For WMo3Te4S4 (Pm), the task is to find the biaxial strain in the (001) plane at which the volume per atom equals 21.849 Å³ to within 0.010 Å³. The runs below are r2SCAN+D3(BJ) calculations done in GPAW 26.7.0. Keep in mind that the settings are fixed in advance. Only 0, +0.5, +1 and +1.5 % can be used.

The first run, at 0 %, gives 21.573 Å³. At this point the value is too low. It is known that stretching a crystal usually gives it more volume, so the search moves to +1 %. The result there is 21.760 Å³. The last two runs define a straight line, which crosses the target at about +1.48 %. At +1.5 %, the nearest available setting, the result is 21.852 Å³. With this result close enough to 21.849 Å³, the search ends after three runs.